**A search of crystals that contain boron for a given effective electron mass**

Which of 9 crystals that contain boron has an effective electron mass of 0.08 mₑ, within 0.02 mₑ? The effective electron mass is calculated for one candidate at a time with PBE+D3(BJ) in GPAW. Before the search starts, the band gap of the candidates is already available from earlier calculations. The values are collected here.

| candidate | band gap (eV) |
|---|---|
| AlBN2 (P-3m1) | 2.05 |
| B4PN3 (P-6m2) | 0.30 |
| MgB2Br8 (P-3m1) | 2.11 |
| GaB3P2N2 (Pmm2) | 0.32 |
| ZnB2I8 (P-3m1) | 0.39 |
| ScAlB10N12 (Imm2) | 2.96 |
| ScB5N6 (P-62m) | 2.38 |
| RbBH8O7 (P-1) | 3.89 |
| NaBF4 (Cmcm) | 8.02 |

Among crystals that contain boron, a larger band gap has mostly gone together with a larger effective electron mass in earlier results. The search uses this as a guide.

Starting with ZnB2I8, the calculated effective electron mass is 0.60 mₑ. Since the value is too high, the next crystal should have a smaller band gap. The choice is B4PN3, at 0.30 eV, and it yields 0.07 mₑ. This value satisfies the tolerance, and the search among the crystals stops with this one.